Among 10 crystals of three elements, we search for one with a density of 4.7 g/cm³ within 0.1 g/cm³, calculating each candidate separately with PBEsol in Quantum ESPRESSO 7.5.

We start from the mean atomic mass, which is known for all candidates:

```
candidate,mean atomic mass (u)
BiPO4 (Cmcm),50.66
Ca2MgSe3 (Immm),56.90
La2TiO5 (Pnma),50.71
Al4CuRh (P4/mmm),45.73
MgTiPd2 (P4/mmm),71.25
Nb2VNi (Ama2),73.86
Mn3Zn4Ag (Cmmm),66.78
MgZnPd2 (Heusler),75.63
Ag5Br4F (I4/mmm),87.80
CrWO4 (P-42_1m),49.97
```

Since earlier results for crystals of three elements show that a higher mean atomic mass mostly comes with a higher density, the mean atomic mass serves as a guide.

The first candidate is Ag5Br4F, whose density comes out as 6.4 g/cm³.

To bring the result down, the search picks a crystal with a lower mean atomic mass: MgTiPd2 (71.25 u). It gives 7.6 g/cm³.

Against the rule of thumb, the result for MgTiPd2 moved away from the target, so mean atomic mass is not all that counts. The search continues. To bring the value down, Al4CuRh is calculated (mean atomic mass 45.73 u, lower): 4.7 g/cm³.

This is the crystal we were looking for, so the search ends.